Target: a volume per atom of 14.089 Å³ for BaCaW2O8 (I-4), within 0.100 Å³. To get there, the pressure is changed and each run is calculated in the unnamed code with r2SCAN. The available settings are 0, 5, 10 and 15 GPa, and no others can be run.

Beginning with 0 GPa, the value comes out at 14.950 Å³.
Pressure lowers the volume per atom. With the value too high, that points to 10 GPa as the next setting. Result: 13.391 Å³.
The last two runs, joined by a straight line, put the target near 5.5 GPa. Next is 5 GPa, the nearest available, with 14.059 Å³.
This meets the target of 14.089 Å³. Search ends.